# Search for a target mean nearest-neighbour distance among crystals that contain germanium

The aim is to find which of 12 crystals that contain germanium has a mean nearest-neighbour distance of 2.366 Å, within 0.001 Å. The mean nearest-neighbour distance is calculated for one candidate at a time with Tersoff in LAMMPS.

The mean atomic mass of each candidate is already known and is listed below.

```json
[
  {"candidate": "Si3Ge2 (Imm2)", "mean atomic mass (u)": 46},
  {"candidate": "SiGe (Pmna)", "mean atomic mass (u)": 50},
  {"candidate": "SiGe5 (I-4m2)", "mean atomic mass (u)": 65},
  {"candidate": "Si5Ge (I-4m2)", "mean atomic mass (u)": 36},
  {"candidate": "Si9Ge (Imm2)", "mean atomic mass (u)": 33},
  {"candidate": "Si15Ge (Amm2)", "mean atomic mass (u)": 31},
  {"candidate": "Si2Ge (C2/c)", "mean atomic mass (u)": 43},
  {"candidate": "Si7Ge (Cmm2)", "mean atomic mass (u)": 34},
  {"candidate": "SiGe (Imm2)", "mean atomic mass (u)": 50},
  {"candidate": "Si3Ge (P2_1/m)", "mean atomic mass (u)": 39},
  {"candidate": "Si11Ge (P-4m2)", "mean atomic mass (u)": 32},
  {"candidate": "Si5Ge3 (Pmm2)", "mean atomic mass (u)": 45}
]
```

For crystals that contain germanium, earlier results indicate that the mean nearest-neighbour distance is mostly larger when the mean atomic mass is higher. This rule guided the next choice. The search begins with Si3Ge2, which gives 2.383 Å. Because the result is too high, Si3Ge is calculated next, as its mean atomic mass of 39 u is lower. It gives 2.366 Å. Si3Ge meets the target with 2.366 Å.